## Searching crystals of space group P-43m for a wanted elastic constant C12

Problem: which of 12 crystals of space group P-43m has an elastic constant C12 of 70 GPa, within 2 GPa? The elastic constant C12 is calculated with r2SCAN in GPAW, one candidate at a time. Known mean nearest-neighbour distances of the candidates, from earlier calculations, are listed below.

```
candidate,mean nearest-neighbour distance (Å)
Si3Ge5,2.41
Li3SbS4,2.42
Si7Sn,2.40
Zn4SeS3,2.35
Mg4Se3S,2.51
In4SbAs3,2.68
ZnCd3Te4,2.72
Si7C,2.13
Ge5C3,2.09
Al4As3P,2.42
SnC7,1.71
Ge7C,2.23
```

Since earlier results for crystals of space group P-43m mostly pair a larger mean nearest-neighbour distance with a lower elastic constant C12, this trend directs the search.

Candidate one, SnC7, has an elastic constant C12 of 152 GPa. That is too high, so a crystal with a larger mean nearest-neighbour distance comes next: Zn4SeS3, with a mean nearest-neighbour distance of 2.35 Å. It gives 62 GPa. Drawing a straight line through the last two results gives a mean nearest-neighbour distance of about 2.29 Å for the target. Next, then, is Ge7C (2.23 Å), with 56 GPa. With Ge7C, the result moved away from the target, which the rule of thumb did not predict. Mean nearest-neighbour distance is not everything, and the search continues. Since the value is too low, the search moves to a smaller mean nearest-neighbour distance. The choice is Si7C (2.13 Å), which gives 70 GPa. This is the crystal that was looked for, so the search ends here.